In this exercise, the ionisation energy of 10 films with (110) faces is calculated candidate by candidate with HSE06 in VASP, until one is found at 6.2 eV within 0.1 eV. All structures entered the calculations in the form obtained from an earlier relaxation with r2SCAN.

For each candidate, the band gap has already been calculated. The table gives these values.

```
candidate     crystal structure                     film  band gap (eV)
TiSnS4(110)                Imma                    7.5 Å           1.44
BeSnSb2(110)              I-42d                   10.7 Å           0.45
YPtSb(110)         half-Heusler                    4.6 Å           0.53
GeO2(110)                rutile                   15.6 Å           3.35
SnSe(110)             rock salt                   12.6 Å           0.99
PbSe(110)             rock salt                   13.2 Å           1.51
HgSe(110)           zinc blende                   10.9 Å           0.99
AlAs(110)                     –  14 Å, As at the surface           1.54
MgScGa(110)        half-Heusler                    6.8 Å           0.18
TlCuSe2(110)              I-42d                    6.2 Å           0.84
```

The choice is guided by a tendency seen in earlier results for films with (110) faces: a larger band gap mostly goes with a higher ionisation energy.

Starting with PbSe(110), we obtain 5.0 eV.

This is too low, so a crystal with a larger band gap is taken next: AlAs(110), with a band gap of 1.54 eV. It gives 5.8 eV.

Since the value is too low, the next candidate should have a larger band gap. We choose GeO2(110) (3.35 eV), which gives 9.0 eV.

Let us summarize the search. Following its rule and the results gathered, one expects the desired crystal to have a band gap no lower than 1.54 eV and no higher than 3.35 eV. Inspection of the remaining candidates shows that none has a band gap in this interval, so the search yields no crystal. For comparison, AlAs(110) gave the closest value, 5.8 eV, over the three runs carried out.